A hunt through crystals with the zinc-blende structure for a target Young's modulus

Which of 10 crystals with the zinc-blende structure has a Young's modulus of 35.51 GPa, within 4.00 GPa? To find out, we calculate the Young's modulus with optB86b-vdW in VASP, one candidate at a time. From previous calculations, the candidates have these values of mean nearest-neighbour distance:

```
candidate  mean nearest-neighbour distance (Å)
AlN                                      1.901
InAs                                     2.660
ScN                                      2.108
SiGe                                     2.425
CdSe                                     2.663
AlAs                                     2.472
AlSb                                     2.685
GaAs                                     2.471
AlP                                      2.377
CdTe                                     2.839
```

For crystals with the zinc-blende structure, earlier results show that mean nearest-neighbour distance and Young's modulus tend to move in opposite directions: a larger mean nearest-neighbour distance mostly means a lower Young's modulus. We use this to pick the next candidate. ScN goes first, and its Young's modulus comes out at 118.48 GPa. The result is above the target, so we turn to a crystal with a larger mean nearest-neighbour distance, namely SiGe (2.425 Å), which gives 130.44 GPa. So SiGe went the wrong way. The rule of thumb does not always hold, and the mean nearest-neighbour distance is only part of the picture. Since the value is too high, we pick a candidate with a larger mean nearest-neighbour distance. That is CdTe, at 2.839 Å, which yields 33.82 GPa. That matches the target of 35.51 GPa, so this crystal is the one the search was after.